Here we search 10 crystals that contain selenium for a maximum atomic spin moment of 4.3 μB. The tolerance is 0.1 μB. We calculate one candidate after the other with vdW-DF-C09 in SIESTA. The structures used here come from an earlier relaxation with PBE+D3(BJ).

Earlier calculations give the density of states near the Fermi level of each candidate. Here they are.

```
candidate         DOS within 0.2 eV of the Fermi level (states/eV per atom)
ZrVSe2S2 (Pm)                                                         0.513
ReWSeS3 (P3m1)                                                        0.527
V2Se3S (P3m1)                                                         0.567
MnAlGaSe4 (R3m)                                                       0.237
TaReSe2S2 (P3m1)                                                      0.735
VAlTe2Se2 (Pm)                                                        0.515
NbReSe2S2 (P3m1)                                                      0.770
V2SeS3 (P3m1)                                                         0.541
VSn2Se6 (P-3m1)                                                       0.379
TaReSeS3 (P3m1)                                                       0.734
```

Earlier results for crystals that contain selenium show that those with a higher density of states near the Fermi level mostly have a smaller maximum atomic spin moment. We use this to guide the choice.

The first candidate is NbReSe2S2. Its maximum atomic spin moment comes out as 0.0 μB.

This is too low, so we go to a crystal with a lower density of states near the Fermi level. That is MnAlGaSe4, with 0.237 states/eV per atom. Its result is 4.3 μB.

The search is over after two runs: this crystal is the one we were looking for.